Finding the strain along [111] under uniaxial stress that gives HfSiO4 (F-43m) the wanted mean nearest-neighbour distance

The target is a mean nearest-neighbour distance of 1.667 Å for HfSiO4 (F-43m), within 0.001 Å, and the setting to be found is the strain along [111] under uniaxial stress. All runs use r2SCAN+SOC in the unnamed code. Calculations can be run only at the following settings: -3.6, -2.4, -1.2 and 0 %.

Starting at 0 %, the calculation gives 1.671 Å. So far the result is too high. It is known that stretching a crystal usually moves its atoms apart, and this points to −2.4 % as the next setting. That run gives 1.665 Å. The straight line through the last two points crosses the target at about −1.6 %. Running at −1.2 %, the closest available setting, gives 1.667 Å. That result is close enough to 1.667 Å, and the search stops.